Here the task is to find which pressure gives ZrHfN (Cmmm) a lattice parameter c of 3.23 Å, within 0.01 Å, and PBEsol calculations in Quantum ESPRESSO do the work. What we have to work with is a fixed set of settings, namely 0, 4, 8 and 16 GPa.

We start at 0 GPa, which gives 3.25 Å.

What we have so far is too high. Physics helps here: pressure usually shortens the lattice parameters. Following that, the next setting is 8 GPa, and it gives 3.21 Å.

A straight line through the last two runs reaches the target at about 4.0 GPa. The nearest setting we can use is 4 GPa, and it gives 3.23 Å.

That result is within the tolerance, and the search ends.